Screening films with (100) faces for a target ionisation energy

From a set of 9 films with (100) faces, a crystal with an ionisation energy of 5.228 eV is sought, with a tolerance of 0.200 eV. The ionisation energy is computed for one candidate at a time using PBE0@PBE in GPAW. The crystal structures used in these calculations had previously been relaxed with PBE. Values of the band gap from earlier calculations are available for each candidate and are shown in the table below.

```
candidate	crystal structure	film	band gap (eV)
AlNO4(100)	I-4	6.9 Å	5.145
GeSnO4(100)	P-42_1m	9.3 Å	3.732
NbAlO4(100)	C2/m	17.5 Å	5.895
MgZnO2(100)	Pmn2_1	6.6 Å	4.658
NaAuO2(100)	C2/m	8.9 Å	3.356
Ga3In2P5(100)	Imm2	8.0 Å	2.710
CaCdF4(100)	Pmmn	5.8 Å	6.500
Pb5TeS4(100)	C2/m	12.4 Å	1.968
AlGa4P5(100)	–	9 Å, Ga at the surface	2.536
```

The selection of candidates is guided by earlier results for films with (100) faces, in which a larger band gap mostly goes with a higher ionisation energy.

For CaCdF4(100), the first crystal considered, the calculation gives 8.910 eV. As the result is too high, a candidate with a smaller band gap is taken next. For NaAuO2(100) (3.356 eV), the calculation gives 7.188 eV. This is too high, so a crystal with a smaller band gap is chosen next: Pb5TeS4(100), with a band gap of 1.968 eV. It gives 5.322 eV. This crystal meets the criterion, and no further candidates need to be examined.